Which biaxial strain in the (10-10) plane gives Cs2Cd2Br3Cl3 (P-6m2) a density of 3.90 g/cm³? We accept any result within 0.01 g/cm³. To find out, we run PBE calculations in GPAW. Keep in mind that only a few settings are available. They are 0, +1, +2 and +3 %.

At 0 %, the first calculation yields 3.96 g/cm³. The current value is too high. Here the physics helps, since stretching a crystal usually lowers its density. The next setting is therefore +2 %. It gives 3.85 g/cm³. From the last two runs, a linear estimate gives about +1.1 %. The nearest available setting is +1 %. It yields 3.91 g/cm³. That is what we wanted. The target of 3.90 g/cm³ is reached within the tolerance, and the search ends after three runs.